Which of the films with (10-10) faces has the wanted ionisation energy?

The task is to find which of 11 films with (10-10) faces has an ionisation energy of 5.872 eV, within 0.070 eV. The ionisation energy is calculated one candidate at a time with HSE06@PBE in GPAW. For the crystal structures, a relaxation with another method, PBEsol, was done first. Earlier calculations give the band gap for every candidate, listed here:

| candidate | crystal structure | film | band gap (eV) |
|---|---|---|---|
| GaSb(10-10) | wurtzite | 3.7 Å | 1.80 |
| Cs5RbCl6(10-10) | P-3m1 | 8.4 Å | 4.66 |
| AlGa5N6(10-10) | P31m | 4.8 Å | 2.66 |
| MgSe(10-10) | wurtzite | 7.3 Å | 3.70 |
| ZnSe(10-10) | wurtzite | 10.3 Å | 2.72 |
| SiGe(10-10) | wurtzite | 13.5 Å, H-capped | 1.33 |
| Zn2CdSe3(10-10) | P6_3mc | 3.5 Å | 2.85 |
| Li2HCl(10-10) | R-3m | 4.8 Å | 4.50 |
| Al3In3SbAs3P2(10-10) | P31m | 6.2 Å | 1.47 |
| ZnS(10-10) | P6_3mc | 7.6 Å | 2.12 |
| LiIO3(10-10) | P6_3 | 9.4 Å | 5.27 |

For films with (10-10) faces, earlier results suggest a trend: the band gap and the ionisation energy tend to rise together, so those with a larger band gap mostly have a higher ionisation energy. This guides which one to pick.

For the first run I took Cs5RbCl6(10-10), and the result is 6.378 eV. The result is above the target. I therefore moved to a crystal with a smaller band gap, namely Li2HCl(10-10) (4.50 eV), which gives 6.441 eV. The result for Li2HCl(10-10) moved away from the target, against the rule of thumb, so the band gap is not all that counts. The search goes on. Since the result is too high, we moved to a smaller band gap and calculated MgSe(10-10) (3.70 eV), obtaining 6.947 eV. Against expectation, the result for MgSe(10-10) is further from the target. The band gap is evidently not the whole story, so the search continues. As the last result was too high, the search moved to a smaller band gap and took ZnS(10-10) (2.12 eV), giving 5.855 eV. This crystal is the answer, since its result is within the tolerance of the target.